The film height of NbSO (single layer) should come to 2.68 Å, within 0.01 Å. The question is which biaxial strain in its plane achieves this, and PBE calculations in CP2K settle it. The calculations could be run only at -2.4, -1.2, 0, +1.2 and +2.4 %.

The search begins at 0 %, which gives 2.73 Å. That is too high. A single run does not show which way to go, so a second run follows at +2.4 %. It gives 2.68 Å. That counts as a match for 2.68 Å. The search stops after two runs.